Selection of a crystal by ionisation energy from films with (10-10) faces

This search runs through 11 films with (10-10) faces one at a time, calculating the ionisation energy with PBEsol in SIESTA, until one gives 4.922 eV within 0.100 eV. Structural relaxation was done in advance, with PBE. Previous calculations provide the following band gap for the candidates.

```
candidate           crystal structure                    film  band gap (eV)
Lu2Sc4Al3N9(10-10)                  –  8 Å, Lu at the surface          0.523
Sc2AlN3(10-10)                      –  8 Å, Sc at the surface          0.717
SiGe(10-10)                      R-3m         5.7 Å, H-capped          1.583
ScAl3O6(10-10)                  P-3m1                   5.4 Å          3.025
BN(10-10)                    wurtzite                  11.1 Å          3.748
Mg2CdO3(10-10)                  P-3m1                   5.4 Å          0.195
Sn2PbS3(10-10)                  P-3m1                  10.8 Å          0.418
Y2Sc4Al3N9(10-10)                   –   8 Å, Y at the surface          0.405
ScAlN2(10-10)                    R-3m                   5.3 Å          0.751
NbGaC2(10-10)                  P6_3mc                  14.9 Å          0.275
SiC(10-10)                     P6_3mc         5.4 Å, H-capped          3.084
```

Earlier results for films with (10-10) faces show that those with a larger band gap mostly have a higher ionisation energy. This guides the choice of candidates.

The search starts with Sc2AlN3(10-10), which gives 3.715 eV.

Below target, so the next candidate is SiGe(10-10), with a larger band gap of 1.583 eV. It gives 4.909 eV.

With this result inside the tolerance, the crystal is identified and the search is complete after two runs.